The goal was to find, among 12 crystals that contain lithium, a crystal with a bulk modulus of 54.7 GPa, give or take 4.0 GPa. Candidates were calculated one by one with PBE in Quantum ESPRESSO 7.5.

For each candidate, the mean nearest-neighbour distance was known from previous calculations. These values are collected in the following table.

```
candidate     structure  mean nearest-neighbour distance (Å)
LiZnAs     half-Heusler                                 2.58
LiCd             P4/mmm                                 2.88
Li4HCl3           Pm-3m                                 2.50
LiBr          rock salt                                 2.76
LiZnN      half-Heusler                                 2.13
NaLiTa2O4         P-3m1                                 2.17
Li3Cd        Cu3Au type                                 2.97
Li7Au2N3           R-3m                                 2.05
Li4Br3Cl          Pm-3m                                 2.71
Li2PbSbN         P4/mmm                                 2.41
LiZnP      half-Heusler                                 2.49
Li2Se      antifluorite                                 2.60
```

Among crystals that contain lithium, a larger mean nearest-neighbour distance had mostly gone together with a lower bulk modulus in earlier results. The search made use of this.

The first candidate was LiBr, with a bulk modulus of 25.9 GPa.

Too low, and the search moved to a smaller mean nearest-neighbour distance, choosing LiZnAs (2.58 Å), which gave 54.3 GPa.

With that result, the search had found its crystal after two runs.